For Zr2Ti2CN3 (R3m), the aim is to locate the strain along [0001] under uniaxial stress at which the volume per atom equals 11.12 Å³ within 0.01 Å³. The runs below were done with CHGNet 0.3.0 in the chgnet package. Calculations for this entry are available only at -1.2, 0, +1.2 and +2.4 %.

Starting at -1.2 %, the calculation gives 11.10 Å³. So far the result is too low. It is known that stretching a crystal usually gives it more volume, so +1.2 % is the natural next step, and it gives 11.16 Å³. By a linear estimate from the last two runs, the target should lie near -0.4 %. Using the closest available setting, 0 %, gives 11.13 Å³. This meets the target of 11.12 Å³ within the tolerance, and the search is complete.

The following table gathers all of these runs in the order in which they were carried out.

| strain (%) | volume per atom (Å³) |
|---|---|
| -1.2 | 11.10 |
| 1.2 | 11.16 |
| 0 | 11.13 |